Which of 10 crystals of four elements has an effective hole mass of 0.29 mₑ, within 0.05 mₑ? Candidates are run in turn with r2SCAN in the unnamed plane-wave code. All structures were first relaxed with r2SCAN+D3(BJ) and then used as input.

The band gap of each candidate is known from earlier calculations and is listed below.

```
candidate,band gap (eV)
NaHf2HO5 (Cm),3.49
GeSnSe2S2 (P3m1),0.32
H4C9N2O (C2/m),1.71
TiSnSe2S2 (P3m1),0.35
HfSnSe2S2 (P3m1),0.94
NaZr2HO5 (Cm),3.27
Al2GaB3N6 (P-6m2),1.25
ZrSnSe2S2 (P3m1),0.87
In8TeSe6S (Cm),0.83
GeSn2Se5S (Cm),0.63
```

Among crystals of four elements, a larger band gap has mostly gone with a larger effective hole mass in earlier results, and the search uses this to choose the next candidate. The search begins with Al2GaB3N6, for which the result is 0.53 mₑ. Above target. The next candidate, In8TeSe6S, has a smaller band gap of 0.83 eV and returns 0.23 mₑ. By a linear estimate the target corresponds to a band gap of about 0.91 eV. The nearest remaining candidate, HfSnSe2S2 (0.94 eV), gives 0.35 mₑ. The value exceeds the target. Next is ZrSnSe2S2, which has a smaller band gap (0.87 eV). Result: 0.35 mₑ. Status after four runs: no crystal found. The results and the search rule place the band gap of the wanted crystal between 0.83 eV and 0.87 eV, and no remaining candidate has a band gap there. Closest so far: In8TeSe6S, with 0.23 mₑ.